For AlB3PN3 (Pmm2), the aim is a band gap of 1.845 eV, within 0.020 eV, and the quantity to be varied is the pressure. The calculations were carried out at the HSE06@PBE level in GPAW. Before these calculations, the structures were relaxed using PBE+D3(BJ). Calculations are, however, available only at 0, 1.5, 3 and 4.5 GPa, so the answer must be drawn from these settings alone.

At 1.5 GPa, the calculation yields 2.151 eV. The value exceeds the target. Since one run alone does not reveal the direction of change, a further calculation is performed at 0 GPa, yielding 2.285 eV.

Taking the last two results to lie on a straight line gives an estimate of about 4.9 GPa, and the run is made at the nearest available setting, 4.5 GPa. It gives 1.852 eV. The result lies within the tolerance, so no further runs are needed.